Goal: an effective electron mass of 0.46 mₑ, with a tolerance of 0.02 mₑ. Candidates: 9 crystals that contain zirconium. Method: PBE+D3(BJ) in VASP 6.6.1, one crystal per run.

For each candidate, earlier calculations have already given the band gap:

```
candidate    structure  band gap (eV)
ZrSnSe2S2        P-3m1          0.339
ZrPtS4            P2/c          0.877
ZrIN              R-3m          0.696
Zr2Sn2SeS7        P3m1          0.385
ZrHf3Se4S4        P3m1          0.482
ZrSn2Se5S         P3m1          0.407
Zr2Hf2SnS10      P-3m1          0.772
ZrHfSe2S2         P2/m          0.302
ZrPtS4             P-1          0.927
```

In earlier results on crystals that contain zirconium, band gaps and effective electron masses mostly rise together: a larger band gap, a larger effective electron mass. That guides the choice.

A first run on ZrIN returns an effective electron mass of 0.89 mₑ. Above target, so ZrHfSe2S2 is chosen for its smaller band gap of 0.302 eV. It yields 0.40 mₑ. Joining the last two results by a straight line points to a band gap of roughly 0.350 eV. ZrSnSe2S2 lies nearest with 0.339 eV and yields 0.46 mₑ. That matches 0.46 mₑ within the tolerance, so this is the crystal.